A target mean nearest-neighbour distance among crystals of space group I4/mmm

The question: which of 10 crystals of space group I4/mmm has a mean nearest-neighbour distance of 2.748 Å, within 0.030 Å? The mean nearest-neighbour distance is calculated with PBEsol in VASP, one candidate at a time.

Each candidate's mean atomic mass is known in advance, as follows:

| candidate | mean atomic mass (u) |
|---|---|
| AuPt2 | 196 |
| ZrPt2Si2 | 108 |
| HfV2CN2 | 53 |
| GeSn3Se4 | 93 |
| Fe4Ni3Pt | 74 |
| HfCuGe | 105 |
| FeNi2Pd | 70 |
| Ni2Au | 105 |
| Mg2CdO3 | 35 |
| Ba4TiRuSn2O12 | 56 |

For crystals of space group I4/mmm, mean atomic mass and mean nearest-neighbour distance tend to rise together. A higher mean atomic mass mostly means a larger mean nearest-neighbour distance. This trend steers the search.

We start with FeNi2Pd. The result is 2.547 Å. Too low. The next choice is HfCuGe, whose mean atomic mass is higher, at 105 u. Its result is 2.586 Å. Below the target, so we move to a higher mean atomic mass. ZrPt2Si2 (108 u) yields 2.472 Å. The result for ZrPt2Si2 moved away from the target, against the rule of thumb. So the mean atomic mass is not all that counts. The search continues. We are below the target. We pick a crystal with a higher mean atomic mass. That is AuPt2, with 196 u, and it gives 2.768 Å. This crystal is the one sought. The search took four runs.